This section identifies which of 12 films that contain selenium has an ionisation energy of 6.629 eV, within 0.080 eV. We calculated candidates one by one with PBEsol in the unnamed code.

We list below the mean nearest-neighbour distance of each candidate. The values come from earlier calculations.

```
candidate	crystal structure	film	mean nearest-neighbour distance (Å)
MgZnSe2(11-20)	R3m	12.2 Å	2.4449
KNaSe(110)	half-Heusler	12.9 Å	3.0333
Sc2GeTe3Se(010)	Imm2	5.8 Å	2.6933
BaAgSeF(100)	P4/nmm	8.6 Å	2.5570
ZnHgSeS(11-20)	R3m	12.2 Å	2.3705
TaInSe2S2(001)	P2_1/c	9.5 Å	2.4364
Mg2Cd2HgTeSe4(100)	C2	9.7 Å	2.5703
Hf2SeO3(001)	–	10 Å, Se at the surface	2.1816
Ge3SnTe2Se2(010)	Cm	10.3 Å	2.6338
MgSn2Pb2Se5(010)	Imm2	12.0 Å	2.7631
Mg2Zn2HgSe5(100)	I-4m2	6.2 Å	2.4721
Zn4HgTe2Se3(11-20)	R3m	6.2 Å	2.4772
```

Earlier results for films that contain selenium show that those with a larger mean nearest-neighbour distance mostly have a lower ionisation energy. We used this to guide the choice.

For Mg2Zn2HgSe5(100), the first candidate, the ionisation energy is 5.388 eV. The value is too low. The next candidate, Hf2SeO3(001), has a smaller mean nearest-neighbour distance of 2.1816 Å and gives 6.602 eV. The result lies within the tolerance. This crystal is the one sought for a target of 6.629 eV, found after two runs.